**Biaxial strain in the (110) plane required for a given volume per atom of CdCu2SiTe4 (I-42m)**

For CdCu2SiTe4 (I-42m), the biaxial strain in the (110) plane is varied until the volume per atom equals 29.1 Å³ within 0.1 Å³. Each run uses PET-OMat-S in UPET. For this search, runs are limited to -2.4, -1.2, 0, +1.2 and +2.4 %.

The search starts at +2.4 %, which gives 29.5 Å³. 0 % is chosen next because the value so far is too high and stretching a crystal usually gives it more volume. It gives 28.7 Å³.

Fitting a straight line to the last two results puts the target near +1.2 %. The run is made at +1.2 %, the nearest available setting, and gives 29.1 Å³. The result matches 29.1 Å³ within the tolerance. The search ends here.